This workflow looks for the biaxial strain in the (0001) plane that brings the strain normal to the plane of La (P6_3/mmc) to 0.22 %, allowing a deviation of 0.05 %, and answers the question with PBEsol calculations in VASP. Calculations are limited to a fixed set of settings, namely -2, -1, +1 and +2 %.

The initial run is made at +2 % and returns -0.61 %. The value obtained so far is too low. Because a crystal that is stretched in a plane usually gets thinner across it, the search moves to -1 %, which gives 0.23 %. The value is close enough to the target, and the workflow ends the search at this point. If the results are interpolated, exactly 0.22 % corresponds to a setting of about -0.96 %.